Volume per atom of BaGe3SnO9 (P-6c2) as a function of biaxial strain in the (10-10) plane

Sought: the biaxial strain in the (10-10) plane that gives BaGe3SnO9 (P-6c2) a volume per atom of 16.237 Å³ ± 0.030 Å³. Method: MACE-MPA-0. Program: MACE. Calculations are available only at 0, +1.2, +2.4 and +3.6 %.

Starting at 0 %, the value obtained is 15.825 Å³. The result is too low. The next setting, +1.2 %, was taken on the side indicated by the fact that stretching a crystal usually gives it more volume. It gave 16.029 Å³. A straight line through the last two runs reaches the target at about +2.4 %. The nearest available setting is +2.4 %, which gives 16.238 Å³. This meets the target within the tolerance. No further runs were made.